Search among crystals of three elements for a wanted maximum zone-centre phonon frequency without LO shift

Question: which of 16 crystals of three elements has a maximum zone-centre phonon frequency without LO shift of 749 cm⁻¹, within 20 cm⁻¹? The maximum zone-centre phonon frequency without LO shift is calculated for one candidate at a time with r2SCAN+rVV10 in the unnamed plane-wave code.

Candidates and their bulk modulus from prior calculations:

| candidate | bulk modulus (GPa) |
|---|---|
| W3MoO8 (P-6m2) | 118 |
| YGa2N3 (P-3m1) | 204 |
| AlRu2Mo (Heusler) | 268 |
| BaZn4Si3 (P4/mmm) | 75 |
| Ga2TeSe (P6_3mc) | 29 |
| MgSiO3 (R3c) | 248 |
| MgBe3O4 (I-42m) | 195 |
| WPbSe4 (I4_1/a) | 36 |
| CdPbI4 (P3m1) | 16 |
| YIn2N3 (P-3m1) | 181 |
| AlOs2Mo (Heusler) | 303 |
| Cu3AgO2 (R-3m) | 91 |
| SrTiO3 (cubic perovskite) | 194 |
| SiGeS4 (P-4m2) | 36 |
| NbSnS4 (P-3m1) | 41 |
| In3As2P (Imm2) | 64 |

Among crystals of three elements, those with a higher bulk modulus have mostly had a higher maximum zone-centre phonon frequency without LO shift in earlier results. The choice follows this trend.

1. First run on Cu3AgO2: 643 cm⁻¹.
2. A higher bulk modulus should raise the result. Candidate W3MoO8 (118 GPa) gives 750 cm⁻¹.

The target was 749 cm⁻¹, and this crystal meets it. Search stopped after two runs.